We look for the isotropic strain that brings the pressure of CaS (rock salt) to 2.76 GPa, with a tolerance of 0.40 GPa. The calculations use PBE as implemented in the unnamed plane-wave code. The choice is restricted to the settings -3, -2.5, -2, -1.5, -0.5, +0.5, +1, +1.5, +2.5 and +3 %, since runs are possible at these values only.

A first calculation at -0.5 % yields 0.88 GPa. So far the value is too low. Since compressing the lattice raises the pressure, the next run moves to the side that this points to, with -2.5 %, and gives 5.05 GPa. A linear estimate through the two most recent results points to about -1.40 %. At -1.5 %, the nearest setting available, we get 2.83 GPa. This run meets the target. At -1.5 % we obtain 2.83 GPa, and the search ends after three runs.